# Selecting from crystals of 5 elements by band gap

This brief records a search among 11 crystals of 5 elements for a band gap of 3.2 eV (tolerance 0.2 eV). Each candidate is calculated in turn with VASP at the r2SCAN level. For all candidates, the mean atomic mass is available in advance, as follows.

```
candidate      structure  mean atomic mass (u)
KBe2BCl2O3           R32                 20.76
ZnCd2Hg3Te3S3         Cm                114.25
Ba2LaTaCu2O8      P4/mmm                 60.69
ZrNbSnPbO6          Imm2                 60.60
LaNbSiGeO8         I-4m2                 38.38
Na3Al2AgB2S8          C2                 31.81
BaSrH3NO6            P-6                 28.16
Ti2TaPd3SiGe2         Pm                 85.48
Ga2Cd4AgAuO8          C2                 63.87
LaTiAlPbO6      P4_2/mmc                 51.70
KLaZrSnO6            I-4                 48.39
```

In earlier results for crystals of 5 elements, the mean atomic mass and the band gap mostly move in opposite directions, so that a higher mean atomic mass tends to accompany a smaller band gap. This informs the choice of candidate. The search starts with KBe2BCl2O3, and the result is 6.4 eV. The value lies above the target. Moving to a higher mean atomic mass, the next choice is ZrNbSnPbO6 (mean atomic mass: 60.60 u), with the result 0.0 eV. Drawing a straight line through the last two points gives a mean atomic mass of approximately 40.68 u. Among the candidates not yet calculated, LaNbSiGeO8 (38.38 u) is nearest, and it gives 2.7 eV. From the last two results, a straight line indicates a mean atomic mass of roughly 34.27 u. Na3Al2AgB2S8, whose mean atomic mass of 31.81 u is nearest among those left, gives 3.1 eV. Since the value is sufficiently close to the target of 3.2 eV, this is the crystal that was being looked for. The search required four runs.